## A search through crystals with the half-Heusler structure for a specific elastic constant C12

The question is which of 13 crystals with the half-Heusler structure has an elastic constant C12 of 46.98 GPa, within 5.00 GPa. The elastic constant C12 is calculated with PET-OMat-S in UPET, one candidate at a time.

The mean nearest-neighbour distance of every candidate is available from previous calculations, listed below.

```
candidate  mean nearest-neighbour distance (Å)
ZrNiGe                                  2.5453
TaIrSn                                  2.6972
LiAgSe                                  2.7158
RuMoSi                                  2.5138
PtSiC                                   2.3742
ZrPdGe                                  2.6726
ZrPtGe                                  2.6865
MgAgN                                   2.3910
YPdBi                                   2.9161
LiMgSn                                  2.7726
ZrGaAu                                  2.7295
HfMoSi                                  2.6720
MnPtP                                   2.5348
```

A rule of thumb from earlier work on crystals with the half-Heusler structure: where the mean nearest-neighbour distance is larger, the elastic constant C12 is mostly lower. This guides the choice here. First up is TaIrSn, with an elastic constant C12 of 141.79 GPa. The result is above the target, so I moved to a crystal with a larger mean nearest-neighbour distance, namely YPdBi (2.9161 Å). That gives 50.30 GPa. So this crystal is the one, found after two runs.